This report tracks a search among 13 crystals that contain zinc for a minimum direct gap of 1.500 eV within 0.100 eV, using HSE06@PBE in GPAW, one candidate per run. The structures used here had been relaxed with PBE.

For guidance, the table gives the mean atomic mass of every candidate, already known.

| candidate | structure | mean atomic mass (u) |
|---|---|---|
| ZnCd5SeS5 | P3m1 | 72.23 |
| ZnCdC2S6 | R-3 | 39.42 |
| ZnSeO4 | P2/c | 34.72 |
| ZnCdHgS3 | Cm | 79.09 |
| MgZn2CdS4 | Pm | 49.46 |
| Mg6ZnCdO8 | P4/mmm | 28.23 |
| Zn2Cd2SeS3 | Pm | 66.34 |
| Zn4Hg4SeS7 | P3m1 | 85.45 |
| Zn2SiGeN4 | P2_1 | 35.94 |
| HfZn2O4 | spinel | 53.32 |
| Mg2ZnO3 | Immm | 27.00 |
| ZnCdSe2 | Pmc2_1 | 83.93 |
| HfZn2PbO6 | R3 | 61.24 |

Among crystals that contain zinc, a higher mean atomic mass has mostly gone with a smaller minimum direct gap in earlier results, and the choice follows this.

1. Starting with Zn2SiGeN4, we obtain a minimum direct gap of 3.944 eV.
2. This is too high, so next is a crystal with a higher mean atomic mass: ZnCd5SeS5, with 72.23 u. It gives 1.545 eV.

This crystal is therefore the one looked for. Search complete after two runs.